Adjusting the thickness of a film with (010) faces to obtain a target density of states near the Fermi level for CoNiPt (Imm2)

Calculations with PBEsol in Quantum ESPRESSO were used to establish the thickness of a film with (010) faces at which CoNiPt (Imm2) attained a density of states near the Fermi level of 1.380 states/eV per atom, with a tolerance of 0.010 states/eV per atom. The grid of settings comprised 3.6, 5.4, 7.2 and 8.9 Å only.

The initial setting was 7.2 Å, giving 1.346 states/eV per atom. The result fell short of the target. With only one point available, the direction of change was unknown, and a further run at 8.9 Å gave 1.253 states/eV per atom. The value had moved away from the target, so the search was reversed and continued at 5.4 Å, giving 1.377 states/eV per atom. The target was met at 5.4 Å, where the calculation gave 1.377 states/eV per atom.

The table below lists the complete set of runs, ordered as they were carried out.

```
thickness (Å)  DOS within 0.2 eV of the Fermi level (states/eV per atom)
7.2                                                                1.346
8.9                                                                1.253
5.4                                                                1.377
```